Which of 10 crystals that contain barium has a minimum direct gap of 4.5 eV, within 0.1 eV? To find out, I calculated the minimum direct gap of the candidates one at a time with r2SCAN in the unnamed code. The table below lists the mean atomic mass of each candidate, which was known beforehand:

| candidate | mean atomic mass (u) |
|---|---|
| BaCaZr2O6 (Amm2) | 45.59 |
| BaZrS3 (cubic perovskite) | 64.95 |
| BaSn2PbO6 (Amm2) | 67.79 |
| Ba2CaTi3O9 (P-3m1) | 40.16 |
| BaO (rock salt) | 76.66 |
| Ba4SrO5 (I4/m) | 71.69 |
| BaSrZr2O6 (I-42m) | 50.34 |
| Ba2HfSe2S2 (I4/mmm) | 96.46 |
| Ba2Al3GaO8 (P3) | 39.52 |
| Ba2ScNbO6 (P4/mmm) | 50.85 |

The search was guided by a trend seen in earlier results for crystals that contain barium, namely that a higher mean atomic mass mostly comes with a smaller minimum direct gap.

The first calculation, for BaSn2PbO6, gave 2.5 eV. This value is too low. A lower mean atomic mass was called for, so I chose Ba2Al3GaO8, at 39.52 u, which gave 4.5 eV. This is the crystal sought. The search took two runs in total.